At which pressure does the longitudinal speed of sound of C (diamond) reach 17.94 km/s, within 0.02 km/s? Calculations with PBE in Quantum ESPRESSO should answer this. The available settings are 0, 3, 6, 9 and 12 GPa, and no others.

At 6 GPa, the result is 18.11 km/s. That is too high. One run alone does not tell which way to go, so the next is at 0 GPa. It gives 17.93 km/s. Close enough to the target of 17.94 km/s. The search ends after two runs.